We searched for the pressure at which the lattice parameter a of Li4HgGeO4 (C2/m) equals 12.5153 Å to within 0.0200 Å. All runs used PBEsol as implemented in VASP. The accessible settings are restricted to 0, 3, 6 and 12 GPa.

At 0 GPa, the first calculation gave 12.6931 Å. So far the result is too high. It is known that pressure usually shortens the lattice parameters. The search therefore moves to 6 GPa. There the value is 12.5232 Å. This meets the tolerance. In total, the search required two runs.